Among 11 crystals of space group C2/m, one is sought whose maximum atomic spin moment is 1.6 μB within 0.2 μB. Calculations with PBE in CP2K 2026.2 are run on one candidate after another.

For reference, the table below gives the volume per atom of the candidates, taken from earlier calculations.

| candidate | volume per atom (Å³) |
|---|---|
| NaVO2 | 10.731 |
| Fe2PdPt | 14.154 |
| MnFeB8 | 7.327 |
| NaNiO2 | 10.280 |
| VIr3O8 | 10.646 |
| MnH4Cl2O2 | 14.013 |
| Sr2ZrRuO6 | 13.444 |
| Co2PdPt | 13.586 |
| Mn2SeS | 18.322 |
| NiH4Cl2O2 | 12.585 |
| VO2 | 11.518 |

We can use a trend seen before in crystals of space group C2/m: a larger volume per atom mostly comes with a larger maximum atomic spin moment. It points to the next candidate.

1. The search opens with MnH4Cl2O2, whose maximum atomic spin moment is 4.8 μB.
2. That is above the target. A crystal with a smaller volume per atom should help, so MnFeB8 (7.327 Å³) is next, giving 0.6 μB.
3. Since the result is too low, we turn to NaNiO2, which has a larger volume per atom (10.280 Å³). It gives 0.8 μB.
4. That is below the target. A crystal with a larger volume per atom should help, so VO2 (11.518 Å³) is next, giving 1.3 μB.
5. Drawing a straight line through the last two results, the target should lie near a volume per atom of 12.261 Å³. The closest remaining candidate is NiH4Cl2O2 (12.585 Å³), which gave 1.6 μB.

That fits the target of 1.6 μB. The crystal is found after five runs.